**Finding the biaxial strain in the (110) plane that gives Sr2NbRuO6 (P4/mmm) a chosen in-plane stress**

At which biaxial strain in the (110) plane does the in-plane stress of Sr2NbRuO6 (P4/mmm) come to -2.9 GPa, within 0.5 GPa? The following runs with SevenNet-0 in SevenNet 0.13.0 settle this. The available settings are -1.6, -0.8, +0.8 and +1.6 %. Calculations at any other setting cannot be requested.

The first run, at +0.8 %, gives 1.9 GPa. The current value is too high. Since more stretching needs more tensile stress, the next setting has to lie on the side that corrects this, which is -1.6 %. It gives -4.3 GPa. Fitting a straight line to the last two runs places the target at about -1.06 %. We take -0.8 %, the nearest available setting, which yields -2.0 GPa. The target of -2.9 GPa lies between the results for -1.6 % and -0.8 %, which are neighbouring settings, but neither result is within the tolerance. The closer of the two is -0.8 %, with -2.0 GPa. A straight line between the two results reaches the target at about -1.11 %.